## A search among crystals that contain silicon for a given elastic constant C44

To find a crystal among 12 crystals that contain silicon whose elastic constant C44 equals 99.66 GPa within 3.00 GPa, we calculated the elastic constant C44 candidate by candidate using r2SCAN in the unnamed code. The following table gives, for each candidate, the volume per atom known from earlier calculations.

```
candidate	structure	volume per atom (Å³)
ZrHfSi2O8	I-4m2	10.863
RuSi	P2_13	13.018
Si2Ge3Sn	P3m1	23.652
ZrTa2SiC4	P3m1	13.641
Si11Sn	R3	21.162
Si11Ge	R3	20.340
ZrNbSi	P3m1	19.488
Si13C	R3	18.364
ZnSiP2	I-42d	18.918
YAgSi	P-62m	19.991
ZnNi2Si	Heusler	11.122
TiTaSi2	R-3m	16.633
```

Since earlier results for crystals that contain silicon show that a lower elastic constant C44 is mostly found where the volume per atom is larger, the search was directed accordingly.

The initial calculation, for ZrNbSi, gives 57.79 GPa. The value falls short of the target, and we therefore selected ZrTa2SiC4, whose volume per atom of 13.641 Å³ is smaller. Its calculation gives 48.14 GPa. The value for ZrTa2SiC4 departs further from the target, against the expected trend, so the volume per atom evidently does not determine the outcome on its own. We nevertheless continued the search. As the value lies below the target, the search continued with ZrHfSi2O8, which has a smaller volume per atom of 10.863 Å³ and gives 113.05 GPa. A straight line through the last two results puts the target at a volume per atom of about 11.436 Å³. Of those left, ZnNi2Si comes nearest (11.122 Å³), and it gives 98.46 GPa. With agreement within the tolerance, this crystal is the one sought, found after four runs.